## A target minimum direct gap among crystals that contain antimony

The target is a minimum direct gap of 0.508 eV with a tolerance of 0.060 eV, among 13 crystals that contain antimony. Calculations use AM05 in SIESTA, one candidate at a time. The table lists the known mean atomic mass of every candidate.

| candidate | structure | mean atomic mass (u) |
|---|---|---|
| SiSb2O5 | Cmc2_1 | 44.0 |
| Al2SbP | P-4m2 | 51.7 |
| KMgSb | P4/nmm | 61.7 |
| AlSb | P4_2/mnm | 74.4 |
| B3Sb2As | I-4m2 | 58.5 |
| InSbSe2 | P3m1 | 98.6 |
| CsK2Sb | Heusler | 83.2 |
| Cs5Sr2Sb3 | I4/mmm | 120.5 |
| AlSb | zinc blende | 74.4 |
| Li3Hg2SbO6 | C2/m | 53.3 |
| K2TaSbO6 | Fm-3m | 47.7 |
| Al5InSb6 | P31m | 81.7 |
| Al2GaInSb4 | P-4m2 | 90.7 |

Earlier results for crystals that contain antimony show that those with a higher mean atomic mass mostly have a smaller minimum direct gap. This guides the choice.

B3Sb2As is calculated first and gives 0.885 eV.

This is too high, so the next candidate has a higher mean atomic mass: AlSb (P4_2/mnm), at 74.4 u. It gives 1.118 eV.

Contrary to what its mean atomic mass suggests, the value for AlSb (P4_2/mnm) moved away from the target. Factors other than the mean atomic mass matter, and the search goes on. Since the value exceeds the target, we pick InSbSe2, with a higher mean atomic mass of 98.6 u. Its result is 0.719 eV.

By a linear estimate, the target corresponds to a mean atomic mass of about 111.4 u. The next candidate is Cs5Sr2Sb3, nearest at 120.5 u, which gives 0.468 eV.

This is the crystal the search was looking for. It took four runs.